### Tuning the formation energy of W2MoSi6 (C222) by share of Si replaced by Ge

The aim is to find the share of Si replaced by Ge that gives W2MoSi6 (C222) a formation energy of 0.033 eV/atom, to within 0.020 eV/atom. Runs with PET-MAD-S 1.6 in UPET settle the question. Runs are available only at the following settings: 0, 16.7, 50, 83.3 and 100 %.

The first calculation is done at 16.7 % and comes out at -0.217 eV/atom.

That is too low. One run does not show which way to go, so a second run follows at 0 %. It gives -0.299 eV/atom.

A linear estimate based on the last two runs suggests 68 %. Since 83.3 % is the nearest setting available, that is where the next run goes. It gives 0.037 eV/atom.

This is close enough to 0.033 eV/atom, so no further runs are needed.